Here the task is to pick, out of 14 crystals that contain palladium, one whose volume per atom is 12.15 Å³, within 0.10 Å³. Each candidate is run separately with EAM in LAMMPS. Below is the mean atomic mass of each candidate, which is known in advance.

| candidate | structure | mean atomic mass (u) |
|---|---|---|
| NiAu2Pd | P4/mmm | 140 |
| Fe4Ni2PdPt | P4/mmm | 80 |
| Fe2Co2Pd3 | I4mm | 78 |
| Fe2CoNi2Pd2Pt | Pmmm | 87 |
| Fe2Ni4PdPt | Pmmm | 81 |
| AgAuPd2 | Pmm2 | 129 |
| Fe3Co2Pd5 | C2/m | 82 |
| AuPd2 | Cmcm | 137 |
| Co3PdPt2 | P3m1 | 112 |
| Fe2Ni3Pd2Pt | Pmm2 | 87 |
| CoPd3 | P6_3/mmc | 95 |
| Cu3Pd | I4/mmm | 74 |
| Fe3CoPd8 | P2/m | 90 |
| CoNi2Pd | P4/mmm | 71 |

The choice is guided by a trend seen in earlier results for crystals that contain palladium: a higher mean atomic mass mostly goes with a larger volume per atom.

A first run on CoPd3 yields 14.03 Å³.

With the last result too high, CoNi2Pd follows (mean atomic mass 71 u, which is lower), and it gives 12.12 Å³.

It falls within the tolerance, so the crystal has been found.